Finding the biaxial strain in the (110) plane that gives B4SbP3 (P-43m) a chosen mean nearest-neighbour distance

For B4SbP3 (P-43m) I look for the biaxial strain in the (110) plane at which the mean nearest-neighbour distance comes to 2.0337 Å, within 0.0009 Å, using GFN1-xTB calculations in tblite. The runs I have available cover 0, +1, +2 and +3 % and nothing in between.

Starting at 0 %, I find 2.0217 Å. The current result is too low. I use the fact that stretching a crystal usually moves its atoms apart, so +2 % is the natural next step. It gives 2.0337 Å. This is near enough to 2.0337 Å, and the search is finished.